### Thickness of a film with (11-20) faces required for a given ionisation energy of LiAlO2 (R-3m)

Question: at which thickness of a film with (11-20) faces does the ionisation energy of LiAlO2 (R-3m) reach 6.060 eV, within 0.004 eV? Calculations with r2SCAN in the unnamed plane-wave code are used to answer it. The available settings are restricted to 5.6, 8.4, 11.2 and 14 Å.

Run 1 is made at 8.4 Å. Result: 6.093 eV. Too high. A second run at 5.6 Å is needed to see which way the value moves. It gives 6.203 eV. That step went the wrong way. The next run, at 14 Å, lies on the other side and gives 6.059 eV. The value is within the tolerance. The search ends.